## Selecting from crystals that contain cadmium by effective hole mass

The task: find, among 11 crystals that contain cadmium, a crystal whose effective hole mass equals 0.371 mₑ to within 0.040 mₑ. LAK calculations in VASP 6.6.1 handle one candidate at a time. Before these calculations, r2SCAN relaxes the crystal structures. We start from the minimum direct gap of the candidates, which earlier calculations provide and the following table shows.

```
candidate    structure  minimum direct gap (eV)
ZnCd7Se8          P3m1                     1.45
Zn2Cd3HgTe6         Cm                     0.95
AlInCdTe4          I-4                     2.02
AlTlCdTe4          I-4                     0.98
Cd8Te7Se          Pmm2                     1.22
CdPb2S3           Immm                     1.94
Cd7HgSe8          P3m1                     0.89
Ga2CdO4         spinel                     2.65
ZnCdHg2Te4        Pmm2                     0.44
Cd4Si3GeN8          P1                     2.58
Cd4Te2SeS           Pm                     0.75
```

To choose candidates, we use a trend from earlier results: among crystals that contain cadmium, a larger minimum direct gap mostly comes with a larger effective hole mass. The first candidate is ZnCdHg2Te4, and its effective hole mass comes out as 0.101 mₑ. The value lies below the target, so the next candidate has a larger minimum direct gap: Cd7HgSe8 at 0.89 eV, giving 0.322 mₑ. A straight line through the last two results places the target at a minimum direct gap of about 0.99 eV. Among the remaining candidates, AlTlCdTe4 comes nearest, with 0.98 eV, and gives 0.252 mₑ. The rule of thumb fails for AlTlCdTe4: its result moves away from the target. The minimum direct gap is not all that counts, and the search continues. Since the value is too low, we choose Cd8Te7Se, with a larger minimum direct gap of 1.22 eV, and obtain 0.269 mₑ. Since the value is too low, we choose CdPb2S3, with a larger minimum direct gap of 1.94 eV, and obtain 0.351 mₑ. That matches the target 0.371 mₑ within the tolerance, and the search stops at this crystal after five runs.